## Adjusting biaxial strain in the (001) plane to reach a target basal-plane lattice thermal conductivity at 300 K in SiO2 (rutile)

Using PBEsol in VASP 6.6.1, runs on SiO2 (rutile) are made at several values of biaxial strain in the (001) plane until the basal-plane lattice thermal conductivity at 300 K comes to 43.6 W/(m K), within 2.0 W/(m K). The accessible settings are limited to -0.8, 0, +0.8 and +1.6 %, and the answer is therefore confined to these values.

At 0 %, the result was 64.9 W/(m K). As the value is too high and the direction is not yet known, a second point was calculated at −0.8 %. The result was 76.9 W/(m K). A linear estimate from the last two results places the target near +1.42 %. The run at +1.6 %, the closest setting available, gave 44.1 W/(m K). The result agrees with the target of 43.6 W/(m K) within the tolerance, so no further runs are needed. The search took three runs.